### Finding the pressure at which KCoF3 (P4/mmm) reaches a chosen density

This part asks at which pressure the density of KCoF3 (P4/mmm) comes to 4.05 g/cm³, with a tolerance of 0.01 g/cm³. To answer this, calculations were run with r2SCAN in VASP. It should be kept in mind that runs are possible only at 0, 1.5, 3, 4.5 and 6 GPa.

A first run is made at 0 GPa, and it gives 3.92 g/cm³.

At this stage the value is too low. Since pressure raises the density, the search moved to 1.5 GPa, and the calculation there gave 3.99 g/cm³.

From the last two runs, a straight line would reach the target near 2.8 GPa. Since the nearest available setting is 3 GPa, the next run uses it and gives 4.05 g/cm³.

This is within the tolerance of the target, so the search ends here.